Target: maximum zone-centre phonon frequency without LO shift of 704 cm⁻¹ (tolerance 10 cm⁻¹). Candidates: 9 crystals of three elements. Method: r2SCAN, the unnamed code, one candidate per run.

For each candidate, the mean nearest-neighbour distance from earlier calculations is listed below.

```json
[
  {"candidate": "NbRuN2 (P-3m1)", "mean nearest-neighbour distance (Å)": 2.12},
  {"candidate": "VRuN2 (P-6m2)", "mean nearest-neighbour distance (Å)": 2.06},
  {"candidate": "NbCu3Se4 (P-43m)", "mean nearest-neighbour distance (Å)": 2.45},
  {"candidate": "V2CN (P-6m2)", "mean nearest-neighbour distance (Å)": 1.97},
  {"candidate": "Ga3SbAs2 (I-4m2)", "mean nearest-neighbour distance (Å)": 2.50},
  {"candidate": "NbMo3N4 (P-6m2)", "mean nearest-neighbour distance (Å)": 2.17},
  {"candidate": "Al3InAs4 (Amm2)", "mean nearest-neighbour distance (Å)": 2.48},
  {"candidate": "In3As2P (Pmm2)", "mean nearest-neighbour distance (Å)": 2.60},
  {"candidate": "YSc4N5 (R-3m)", "mean nearest-neighbour distance (Å)": 2.28}
]
```

In earlier results for crystals of three elements, mean nearest-neighbour distance and maximum zone-centre phonon frequency without LO shift mostly move in opposite directions: a larger mean nearest-neighbour distance means a lower maximum zone-centre phonon frequency without LO shift. This informs which candidate is tried.

The first candidate is VRuN2. Its maximum zone-centre phonon frequency without LO shift is 615 cm⁻¹. The result falls short of the target. The next choice, V2CN, has a smaller mean nearest-neighbour distance of 1.97 Å and gives 699 cm⁻¹. Search complete: this crystal meets 704 cm⁻¹.